Finding a crystal with a wanted density among crystals that contain copper

The question is which of 13 crystals that contain copper has a density of 7.73 g/cm³, within 0.20 g/cm³. We calculate the density with PET-OMat-S in UPET 0.3.1, one candidate at a time.

Below is the mean atomic mass of each candidate, which is available before any of the new calculations.

```
candidate,structure,mean atomic mass (u)
Al6CuPt,P4/mmm,53
NbCu3S4,P-43m,51
CsCuMoS4,F-43m,60
VAlCoCu,P4mm,50
CaMn4Cu3O12,Im-3,32
In4NiCu,P4/mmm,97
NiCuIrRu,Pmm2,104
Cu2BrCl,Pmc2_1,61
Al6CuIr,P-6m2,52
LiCuO,I4/mmm,29
In2CuO4,spinel,51
AlCo3Cu,P2/m,53
Ni2Cu3,Immm,62
```

For crystals that contain copper, previous results suggest that the mean atomic mass and the density tend to rise together: a higher mean atomic mass mostly means a higher density. The search makes use of this.

A first run for VAlCoCu yields 6.72 g/cm³.

This falls short of the target. A candidate with a higher mean atomic mass is needed, and CsCuMoS4, with a mean atomic mass of 60 u, gives 2.58 g/cm³.

Against the rule of thumb, CsCuMoS4 takes us further from the target. Clearly the mean atomic mass is not the only factor. Since the value is too low, we picked In4NiCu, which has a higher mean atomic mass of 97 u. The result is 7.75 g/cm³.

This crystal meets the target within the tolerance, so no further candidates were needed after three runs.